For ZrGeO4 (Cmmm), the minimum direct gap should come to 3.13 eV, within 0.01 eV, and the task is to find the strain along [100] under uniaxial stress that does this. Calculations are made with HSE06@PBE in GPAW 26.7.0. Structural relaxation was done beforehand with PBEsol. For reference, the settings that can be run are 0, +1, +2 and +3 %. Values in between cannot be computed directly.

At +1 % the result is 3.19 eV. Too high so far. Since a single run gives no direction, a second one follows at +3 %, with 3.13 eV. The run at +3 %, with 3.13 eV, meets the target. Two runs were needed.